**Finding the biaxial strain in the (0001) plane at which Al6GaN7 (R3m) reaches a target effective hole mass**

The aim is to find the biaxial strain in the (0001) plane at which the effective hole mass of Al6GaN7 (R3m) equals 0.724 mₑ to within 0.003 mₑ. I use LDA calculations carried out with CP2K 2026.2. For the crystal structures, I relied on a prior relaxation performed with PBEsol. Calculations were feasible at -3, -1.5, 0, +1.5 and +3 % and at no other setting.

I start at 0 % and obtain 0.762 mₑ. This is too high, and a single run does not show which direction to take, so I run a second calculation at -1.5 %. It gives 0.731 mₑ.

Since the previous step went the right way but not far enough, the next run is at -3 %. The result is 0.714 mₑ. I end this search without a suitable setting. The target of 0.724 mₑ falls between the results of the neighbouring settings -3 % and -1.5 %, and both lie outside the tolerance. The better of them is -1.5 %, giving 0.731 mₑ. A straight-line estimate between them puts the target near -2.1 %.